The question is which of 11 films that contain arsenic has an ionisation energy of 4.965 eV, within 0.020 eV. I calculate the ionisation energy with PBEsol in PySCF, one candidate at a time.

For each candidate, the band gap is known from earlier calculations:

| candidate | crystal structure | film | band gap (eV) |
|---|---|---|---|
| AlB2Sb2As(11-20) | P3m1 | 7.6 Å | 0.394 |
| In2SbAs(11-20) | R3m | 6.7 Å | 0.168 |
| In5Sb2As3(110) | – | 11 Å, Sb at the surface | 0.375 |
| CdAs(010) | Pbca | 3.9 Å | 0.870 |
| KSn2AsBr2(11-20) | P-6m2 | 6.3 Å | 0.191 |
| Al5SbAs4(100) | I-4m2 | 4.1 Å | 1.318 |
| Al2InSbAs2(010) | Imm2 | 4.2 Å | 0.956 |
| AlBAs2(11-20) | R3m | 7.4 Å | 0.649 |
| Al2InAs3(100) | I-4m2 | 4.1 Å | 1.562 |
| InAs(10-10) | wurtzite | 14.9 Å | 0.387 |
| Al3SbAs2(010) | Imm2 | 12.4 Å | 0.436 |

For films that contain arsenic, earlier results link a larger band gap to a higher ionisation energy in most cases. That guided which candidate I took.

1. First run: In2SbAs(11-20), giving 4.662 eV.
2. That is too low, so the next candidate should have a larger band gap. I chose AlBAs2(11-20), whose band gap is 0.649 eV. It gives 4.976 eV.

This is the crystal I was looking for, so the search ends here.